Among 8 crystals that contain sulfur, I looked for one with a minimum direct gap of 0.32 eV within 0.08 eV, calculating the minimum direct gap with PBE in VASP 6.6.1 for one candidate at a time. The crystal structures were relaxed beforehand with PBEsol. For all candidates the mean atomic mass is available beforehand. I list it in the following table.

```
candidate	mean atomic mass (u)
ZnCd3S4 (Cmmm)	66.4
Cd2HgS3 (P3m1)	86.9
PtSn3SeS7 (R3m)	71.2
Al2CdS4 (spinel)	42.1
RbK3Na4S4 (P-43m)	35.2
Pb4Se3S (Pmmm)	137.2
Ba2CaWS6 (I4/m)	69.1
InBiS3 (P2_1/m)	84.0
```

I chose candidates using a trend seen in earlier results for crystals that contain sulfur: those with a higher mean atomic mass mostly have a smaller minimum direct gap. I began with InBiS3 and found a minimum direct gap of 1.59 eV. The value exceeds the target. I therefore chose a candidate with a higher mean atomic mass, namely Pb4Se3S (137.2 u), and obtained 0.19 eV. This is too low, so I turned to a crystal with a lower mean atomic mass: Cd2HgS3, whose mean atomic mass is 86.9 u. It gave 0.33 eV. This agrees with 0.32 eV within the tolerance, so no further candidates needed to be examined.